# Finding the biaxial strain in the (10-10) plane that gives Si3N4 (P31c) the density we want

Suppose we want the density of Si3N4 (P31c) to be 3.198 g/cm³, give or take 0.005 g/cm³. What biaxial strain in the (10-10) plane is needed? Calculations with MACE-MPA-0, using MACE, will tell us. Only the following settings are available for the runs: -2.4, -1.6, -0.8 and 0 %.

The first run, at 0 %, gives 3.127 g/cm³.
With the value currently too low, we can use the fact that stretching a crystal usually lowers its density. This points us to -1.6 %, which gives 3.196 g/cm³.
The result is close enough to the target value of 3.198 g/cm³, so no further runs are needed.